### Search over thickness of a film with (001) faces for the mean nearest-neighbour distance of FeNi (C2/m)

Goal: find the thickness of a film with (001) faces at which the mean nearest-neighbour distance of FeNi (C2/m) reaches 2.4002 Å, within 0.0030 Å. Calculations with PBEsol in VASP 6.6.1. The grid of settings is fixed at 4.3, 8.5, 12.8 and 17 Å, so every run has to use one of these.

First run at 4.3 Å gives 2.3441 Å. Run one sat at the edge of the available settings and came out too low. With one side left to search, 12.8 Å is next. Result: 2.3931 Å. Continuing past the last setting, 17 Å gives 2.4010 Å. Close enough to the target of 2.4002 Å. Search finished.